I tried to identify which of 8 crystals that contain rhenium has a shear modulus matching 207.0 GPa within 7.0 GPa. For this I ran PBEsol calculations in Quantum ESPRESSO 7.5, one candidate at a time. From earlier calculations, I already knew the formation energy of each candidate. These values are listed here:

| candidate | structure | formation energy (eV/atom) |
|---|---|---|
| NaReO4 | I4_1/a | -1.853 |
| TaRe2 | CdI2 type | -0.042 |
| LiRePb2O6 | Fm-3m | -1.556 |
| ReTeS | F-43m | -0.415 |
| VRe | CsCl type | -0.355 |
| V2ReW | Heusler | -0.252 |
| Os7Re | P-6m2 | -0.049 |
| OsRe7 | P-6m2 | -0.030 |

For crystals that contain rhenium, earlier results suggest that the shear modulus is mostly higher when the formation energy is higher. I used this rule to pick candidates.

The first candidate I calculated was V2ReW, and its shear modulus came out as 124.8 GPa. Since the result was below the target, I moved to a higher formation energy and tried OsRe7 (-0.030 eV/atom), which gave 206.7 GPa. I took this crystal as the answer, having made two runs.